Here we search for the thickness of a film with (11-20) faces that gives CuRhO2 (R-3m) a mean nearest-neighbour distance of 1.8731 Å, with a tolerance of 0.0004 Å, by running r2SCAN calculations in VASP. Runs are available at 4.6, 6.1, 7.7 and 9.2 Å and at no other settings.

A first calculation at 4.6 Å yields 1.8580 Å. The value from the first run, made at the end of the range, is too low. The remaining settings all lie on one side, so 7.7 Å comes next. It yields 1.8722 Å. We are closer but not there yet. A run further on, at 9.2 Å, gives 1.8732 Å. That result is close enough to 1.8731 Å, and we can stop.

The runs described so far are summarised below, in the order in which they were done.

| thickness (Å) | mean nearest-neighbour distance (Å) |
|---|---|
| 4.6 | 1.8580 |
| 7.7 | 1.8722 |
| 9.2 | 1.8732 |